The distance to the site's neighbours of Hf2CN (R-3m) is to be brought to 2.299 Å, within 0.007 Å. The required share of Hf replaced by Sn is found by runs with PET-OMat-S, done in UPET. Available settings: 0, 7.14, 12.5 and 25 %. No other settings can be run.

The search is started at 12.5 %. The result is 2.337 Å. Too high a value is obtained. One run does not show the direction. A second run is therefore made at 25 %, with 2.875 Å. The last change moved away from the target. So 7.14 % is tried instead. The result is 2.314 Å. The last change helped, but not enough. So the search goes further, to 0 %. There, 2.297 Å is found. The tolerance is met, so no further runs are needed. Interpolated between runs, the exact value 2.299 Å would lie at about 0.84 %.